## Search for the pressure that yields a target mean nearest-neighbour distance in SiGeO4 (C2)

The pressure required for the mean nearest-neighbour distance of SiGeO4 (C2) to reach 1.6489 Å, within a tolerance of 0.0008 Å, is located by a series of PBE runs in VASP 6.6.1. The accessible settings were limited to 0, 3, 6 and 12 GPa, and no intermediate values were considered.

At 0 GPa, a value of 1.6573 Å is obtained. The value obtained so far was too high. Since pressure usually brings the atoms closer together, the search was moved to 6 GPa, where 1.6488 Å was obtained. With this value, the target of 1.6489 Å is reached within the tolerance after two runs, and the search was stopped.